For In8SiGeO16 (P-1), the goal is a minimum direct gap of 2.814 eV within 0.009 eV, and HSE06@PBE calculations in GPAW are used to find the pressure that achieves it. The calculations start from structures that had already been relaxed with PBEsol. Only the settings 0, 2, 4 and 6 GPa were available for the calculations, and any answer must be drawn from them.

A first calculation at 0 GPa gives 2.754 eV. With the first run at a limit of the range and its value too low, the search could move in one direction only. It turned next to 2 GPa, and the result was 2.817 eV.

This meets the target of 2.814 eV within the tolerance, and the search stops. Between the calculated points, a value of exactly 2.814 eV would correspond to about 1.90 GPa.